Setting the uniaxial stress of V2Mn2O7 (C2/m) by strain along [010] under uniaxial stress

Target: a uniaxial stress of 2.0 GPa for V2Mn2O7 (C2/m), to within 0.2 GPa, by varying the strain along [010] under uniaxial stress. Calculations were done with PBE in VASP. We can carry out calculations at -2.4, -1.2, +1.2 and +2.4 %, and at no other settings.

The run at -1.2 % comes out at -1.0 GPa. The current value is too low. As more stretching needs more tensile stress, +2.4 % is the sensible next step, and it gives 2.0 GPa. This is close enough to 2.0 GPa, and the search ends after two runs.